Using MACE with MACE-MPA-0+D3(BJ), we search for the pressure that brings the volume per atom of AlB3N4 (Imm2) to 9.02 Å³ within 0.03 Å³. The accessible settings are restricted to 0, 1.5, 3, 4.5 and 6 GPa.

Starting at 1.5 GPa gives 9.12 Å³. The value is too high. Since pressure lowers the volume per atom, the next setting is 4.5 GPa, which gives 8.80 Å³. Linear estimation puts the target at about 2.4 GPa. The nearest setting available is 3 GPa, giving 8.95 Å³. Between the adjacent settings 1.5 GPa and 3 GPa, the result crosses the target of 9.02 Å³ without either falling within tolerance. 3 GPa is closest, with 8.95 Å³. Linear interpolation gives about 2.4 GPa.

The table below lists every run in chronological order.

| pressure (GPa) | volume per atom (Å³) |
|---|---|
| 1.5 | 9.12 |
| 4.5 | 8.80 |
| 3 | 8.95 |